Task: find the thickness of a film with (001) faces at which SiGeN2O (P2_1) has a band gap of 3.258 eV (tolerance 0.010 eV). Calculations are run with r2SCAN+D3(BJ)-ATM in the unnamed plane-wave code. The available settings are limited to 4.8, 9.6, 14.4 and 19.2 Å.

The search begins at 4.8 Å, which gives 2.912 eV.

With the first value too low and the first setting already at the edge of the range, all remaining candidates lie on one side. The run at 9.6 Å followed, giving 3.172 eV.

Further in the same direction, at 19.2 Å, a value of 3.283 eV is found.

Since the target falls between the values at 9.6 Å and 19.2 Å, a run at 14.4 Å follows. Result: 3.256 eV.

The result lies within the tolerance of the target, so the search was ended after four runs.

The runs are summarised in the following table, in order of execution.

| thickness (Å) | band gap (eV) |
|---|---|
| 4.8 | 2.912 |
| 9.6 | 3.172 |
| 19.2 | 3.283 |
| 14.4 | 3.256 |